The task was to find, among 11 crystals of three elements, one whose minimum direct gap was 4.370 eV within 0.200 eV. Candidates were calculated one at a time with MS2 in GPAW. Each candidate's mean nearest-neighbour distance, taken from earlier calculations, is given in the table.

```
candidate          mean nearest-neighbour distance (Å)
Cd3Te2Se (P3m1)                                   2.73
MgBeSe2 (P3m1)                                    2.32
KSnP (P6_3mc)                                     2.82
BaLiAs (P-6m2)                                    2.89
Li3AlH6 (R-3)                                     1.78
KNbS3 (R3m)                                       2.50
CdSiAs2 (I-42d)                                   2.43
GaCuS2 (P6_3/mmc)                                 2.22
Ga3AsP2 (P3m1)                                    2.39
CuAgCl2 (R3m)                                     2.36
BAsO4 (I-4)                                       1.51
```

In earlier results for crystals of three elements, the minimum direct gap was mostly smaller when the mean nearest-neighbour distance was larger. The candidates were chosen with this in mind. The first candidate was CdSiAs2, with a minimum direct gap of 1.190 eV. To bring the value up, we picked BAsO4, with a smaller mean nearest-neighbour distance of 1.51 Å, and obtained 5.401 eV. A straight line through the last two results put the target at a mean nearest-neighbour distance of about 1.74 Å. Of those left, Li3AlH6 came nearest, at 1.78 Å, and gave 4.432 eV. It met the target of 4.370 eV, so no further crystals were examined.